Here the question is which of 10 crystals that contain phosphorus gives a transverse speed of sound of 2.781 km/s. A deviation of 0.100 km/s is allowed. The transverse speed of sound is calculated candidate by candidate, using PET-OMAD-S in UPET 0.3.1.

The table below shows the known mean atomic mass of each candidate.

\begin{tabular}{lrr}
\hline
candidate & structure & mean atomic mass (u) \\
\hline
Ga2InAs2P & Imm2 & 72.5 \\
Y4Sb3P & Pm-3m & 94.0 \\
Al4P3N & Pm-3m & 26.9 \\
Mg3Sb2P4 & P-43m & 48.9 \\
Ga2BiP & I-42d & 94.8 \\
Ag6SbPS6 & R3 & 70.9 \\
YCuAsP & P4/nmm & 64.6 \\
Al2InP2N & P3m1 & 40.8 \\
GaAlP2 & R3m & 39.7 \\
B5As2P3 & R3m & 29.7 \\
\hline
\end{tabular}

The choice is guided by earlier results. In crystals that contain phosphorus, the mean atomic mass and the transverse speed of sound mostly move in opposite directions. A higher mean atomic mass points to a lower transverse speed of sound.

Start with Ag6SbPS6. The calculation gives 0.982 km/s. The value is too low. The next crystal, GaAlP2, has a lower mean atomic mass: 39.7 u. It gives 3.493 km/s. Use a straight line through the two latest results. It suggests a mean atomic mass of about 48.5 u. The nearest candidate left is Mg3Sb2P4, at 48.9 u. It gives 1.504 km/s. The last two results define a straight line. That line meets the target at a mean atomic mass near 43.0 u. So Al2InP2N is next, at 40.8 u. It yields 3.395 km/s. Consider where the search now stands. Judging by the results and the search rule, the wanted mean atomic mass lies between 40.8 u and 48.9 u. Every candidate still untried falls outside this interval. The best result so far is that of Al2InP2N. It reached 3.395 km/s. The search therefore closes without a match.